# Finding the strain along [010] under uniaxial stress at which Nb2O5 (Pbam) reaches a target volume per atom

The question: at which strain along [010] under uniaxial stress does the volume per atom of Nb2O5 (Pbam) reach 17.09 Å³, within 0.01 Å³? We answer it with r2SCAN calculations in the unnamed plane-wave code. Only -0.5, 0, +0.5 and +1 % can be used as settings.

We start at 0 %. The result is 17.20 Å³. This is too high. One run does not show which way to go. So a second run is made at +0.5 %. It gives 17.15 Å³. Draw a straight line through the last two points. It hits the target near +1.10 %. The next run is at +1 % and gives 17.09 Å³. The result lies within the tolerance, so the search is over.

Table of runs, in the order made:

| strain (%) | volume per atom (Å³) |
|---|---|
| 0 | 17.20 |
| 0.5 | 17.15 |
| 1 | 17.09 |